The search covers 14 crystals of space group P-3m1. The goal is a density of 1.40 g/cm³, within 0.30 g/cm³. One by one, candidates get a PBE calculation in the unnamed code.

The table below gives the mean atomic mass of each candidate, which is known in advance.

| candidate | mean atomic mass (u) |
|---|---|
| Mg2S3 | 29.0 |
| Ge3P2 | 56.0 |
| Na3H2 | 14.2 |
| MnCu2 | 60.7 |
| Ga3AsN2 | 52.0 |
| In3H2 | 69.3 |
| Cs2Si3 | 70.0 |
| MgCd2Se3 | 81.0 |
| Zn2Pb | 112.7 |
| La2AlF | 81.0 |
| Bi2Te2O | 137.8 |
| TaMo2C3 | 68.1 |
| Li3S2 | 17.0 |
| InB2As3 | 60.2 |

Earlier results for crystals of space group P-3m1 show a pattern. Those with a higher mean atomic mass mostly have a higher density. This guides the choice of the next candidate. The search begins with MgCd2Se3. The calculation gives 5.92 g/cm³. The result is above the target. We turn to a crystal with a lower mean atomic mass: Mg2S3, at 29.0 u. Its result is 2.44 g/cm³. That is too high. So the next crystal should have a lower mean atomic mass. We pick Li3S2, with 17.0 u. It gives 1.78 g/cm³. Too high. Na3H2 has a lower mean atomic mass, namely 14.2 u, so it comes next. It gives 1.29 g/cm³. That is close enough to 1.40 g/cm³. The search among the crystals ends here.